We want the mean nearest-neighbour distance of EuAlGa3 (I4mm) to come to 2.7191 Å, give or take 0.0005 Å, by changing the strain along [001] under uniaxial stress. Each run is a calculation with SevenNet-0 in SevenNet. Only the following settings are available for runs: 0, +0.8, +1.6 and +2.4 %.

A first calculation at 0 % yields 2.7134 Å. The value so far is too low. Since stretching a crystal usually moves its atoms apart, the next setting should be +0.8 %. The run at +0.8 % gives 2.7161 Å.

If the value changes linearly, the target lies at about +1.69 %. So we take +1.6 %, the nearest setting, and find 2.7194 Å. The value falls within the tolerance, so no further runs are needed. In all, the search took three runs.